The aim is to find the thickness of a film with (10-10) faces for which GaAs (wurtzite) has an electron affinity of 3.718 eV, with a tolerance of 0.020 eV. Each run is a calculation with HSE06@PBE in GPAW 26.7.0. The structures used here are not relaxed with the same method. They were relaxed earlier with r2SCAN. Results can be looked up for the settings 3.4, 6.9, 10.3 and 13.7 Å, but not for any intermediate setting.

Starting at 3.4 Å, we obtain 3.263 eV. The first run was made at an extreme setting, and the result was below the target. Only one side of the range is left to try. With 6.9 Å the value is 3.570 eV. We are closer but not yet there, so the next run goes further, to 10.3 Å, and gives 3.602 eV. The step helped but did not reach the target, so we continue in the same direction to 13.7 Å. The result is 3.709 eV. This is within the tolerance, so the search stops here.

The runs described so far are summarised below, in the order in which they were made.

| thickness (Å) | electron affinity (eV) |
|---|---|
| 3.4 | 3.263 |
| 6.9 | 3.570 |
| 10.3 | 3.602 |
| 13.7 | 3.709 |